Using PBEsol in the unnamed plane-wave code, I looked for the share of Zn replaced by Mg at which the volume per atom of ZnO (rock salt) equals 9.46 Å³ to within 0.02 Å³. I could only run the calculations at 0, 25, 50, 75 and 100 %, so the answer has to come from those settings.

The first calculation, at 25 %, comes out at 9.62 Å³. Since the value is too high and one run cannot show the direction, I added a run at 50 %. It gives 9.54 Å³. By a straight line through the last two points, the target should lie around 75 %. At 75 %, the nearest setting, the result is 9.45 Å³. Since this is within the tolerance, there was no need for another run.